We have 11 crystals that contain phosphorus, and we want to find one with a maximum atomic spin moment of 4.47 μB, within 0.20 μB. The maximum atomic spin moment is calculated with PBE+U in VASP 6.6.1, one candidate at a time. For each candidate, the volume per atom is already known from earlier calculations. The table that follows lists them.

```json
[
  {"candidate": "LiVP2O7", "structure": "P2_1", "volume per atom (Å³)": 12.36},
  {"candidate": "Gd2Cu3P4", "structure": "Ibam", "volume per atom (Å³)": 16.77},
  {"candidate": "MnP2F12", "structure": "I-42d", "volume per atom (Å³)": 13.92},
  {"candidate": "Mg2VP2O9", "structure": "I4cm", "volume per atom (Å³)": 13.34},
  {"candidate": "SrEuP2", "structure": "P-62m", "volume per atom (Å³)": 28.01},
  {"candidate": "Gd2Ni12P7", "structure": "P-6", "volume per atom (Å³)": 12.51},
  {"candidate": "MnZn2P2O9", "structure": "I4cm", "volume per atom (Å³)": 13.53},
  {"candidate": "Gd2Zn2P3", "structure": "C2/m", "volume per atom (Å³)": 19.90},
  {"candidate": "Ni3PO4F3", "structure": "R3", "volume per atom (Å³)": 14.84},
  {"candidate": "CrP2O7", "structure": "P2_1", "volume per atom (Å³)": 12.96},
  {"candidate": "Gd3Pd4As2P2", "structure": "Pmmm", "volume per atom (Å³)": 19.25}
]
```

Among crystals that contain phosphorus, a larger volume per atom mostly goes together with a larger maximum atomic spin moment, as earlier results show. This gives us a useful hint for choosing the next candidate.

We start with Mg2VP2O9, whose maximum atomic spin moment comes out as 1.10 μB. Too low, so next comes Gd2Zn2P3 with a larger volume per atom of 19.90 Å³, giving 7.01 μB. The last two results define a straight line, and that line meets the target at a volume per atom of about 17.08 Å³. Of the remaining candidates, Gd2Cu3P4, with 16.77 Å³, is the best match. It gives 6.91 μB. Since the value exceeds the target, the next candidate should have a smaller volume per atom. The calculation for MnZn2P2O9, whose volume per atom is 13.53 Å³, gives 3.62 μB. Joining the last two results with a straight line points to a volume per atom near 14.37 Å³. We choose MnP2F12, whose volume per atom of 13.92 Å³ is closest, and get 4.71 μB. The search has now run its course without finding the crystal it was looking for. Based on the results and the rule we followed, the volume per atom of that crystal should lie between 13.53 Å³ and 13.92 Å³. The remaining candidates all lie outside this range. For reference, the closest result was that of MnP2F12, at 4.71 μB.